A search over the strain along [001] under uniaxial stress for a given maximum zone-centre phonon frequency without LO shift of ThOs2Si2 (I4/mmm)

We wanted to find the strain along [001] under uniaxial stress at which the maximum zone-centre phonon frequency without LO shift of ThOs2Si2 (I4/mmm) came to 352 cm⁻¹, within 1 cm⁻¹, and answered this with SevenNet-0 calculations in SevenNet 0.13.0. The available settings were -1.5, 0, +1.5 and +3 %, and no calculations were made between or beyond them.

Starting at 0 %, we found 342 cm⁻¹. Too low, but one run alone did not reveal which way to move. A run at +3 % followed and gave 326 cm⁻¹. Drawing a straight line through the last two results, we estimated the target at about -1.9 %. We ran at -1.5 %, the nearest available setting, and obtained 352 cm⁻¹. This fell within the tolerance, so the search was complete after three runs.